**Which biaxial strain in the (100) plane gives the volume per atom we want for Mo4Se3S5 (Cm)**

The question for this entry: at which biaxial strain in the (100) plane does the volume per atom of Mo4Se3S5 (Cm) reach 18.032 Å³, within 0.050 Å³? We answer it with PET-MAD-S 1.6+D3(BJ) calculations in UPET. Only -3.6, -2.4, -1.2 and 0 % are available as settings for a run.

We start at −1.2 % and get 18.414 Å³. The current result is too high. It helps to recall that stretching a crystal usually gives it more volume. Following that, we moved to −3.6 %, with a result of 17.748 Å³. Drawing a straight line through the last two points puts the target near −2.6 %. So we go to −2.4 %, which gives 18.065 Å³. That is within the tolerance, so the search ends here.